The Fermi velocity is calculated with r2SCAN in GPAW for one candidate at a time, until one of 12 crystals of the CdI2 type gives 10.545 ×10⁵ m/s within 0.400 ×10⁵ m/s. The crystal structures were relaxed with PBE before these calculations. The mean atomic mass, already known for each candidate, is listed below.

\begin{tabular}{lr}
\hline
candidate & mean atomic mass (u) \\
\hline
Pt2Rh & 164 \\
Ta2N & 125 \\
PdPt2 & 166 \\
TiTe2 & 101 \\
PtTe2 & 150 \\
Al2Cu & 39 \\
PdTe2 & 121 \\
IrTe2 & 149 \\
AuPt2 & 196 \\
RhTe2 & 119 \\
Ag2Au & 138 \\
Al2Si & 27 \\
\hline
\end{tabular}

Among crystals of the CdI2 type, a higher mean atomic mass has mostly been found together with a lower Fermi velocity in earlier calculations, and the search is guided accordingly.

First, RhTe2 is calculated. Its Fermi velocity is 6.186 ×10⁵ m/s.

Too low. A lower mean atomic mass is chosen next, that of Al2Cu (39 u), which yields 10.755 ×10⁵ m/s.

The search among the crystals ends here, since this one fulfils the condition.